Elastic constant C11 as a selection criterion within crystals with the cubic perovskite structure that contain oxygen

We searched 13 crystals with the cubic perovskite structure that contain oxygen for one with an elastic constant C11 of 336.0 GPa, to within 3.0 GPa. Candidates were calculated one after the other with PBE in VASP.

From earlier calculations, the formation energy of each candidate is known. We list these values here.

| candidate | formation energy (eV/atom) |
|---|---|
| MgSnO3 | -1.48 |
| CaRuO3 | -1.70 |
| CaSnO3 | -2.10 |
| GeSiO3 | -1.69 |
| CaHfO3 | -3.26 |
| SrTaO3 | -2.87 |
| BaTaO3 | -2.90 |
| SrSnO3 | -2.18 |
| PbZrO3 | -2.46 |
| TiBiO3 | -1.98 |
| TiGeO3 | -2.00 |
| MgTiO3 | -2.52 |
| PbTiO3 | -2.30 |

Among crystals with the cubic perovskite structure that contain oxygen, a higher formation energy mostly goes with a lower elastic constant C11, according to earlier results. This guides which candidate to try next.

Starting with PbZrO3, we obtain an elastic constant C11 of 294.6 GPa. Since the result is too low, we moved to a lower formation energy and calculated CaHfO3 (-3.26 eV/atom), obtaining 357.2 GPa. From the last two results, a straight line suggests a formation energy of about -2.99 eV/atom. The nearest candidate still available is BaTaO3, with -2.90 eV/atom, and its result is 335.8 GPa. With this result, the crystal is identified after three runs.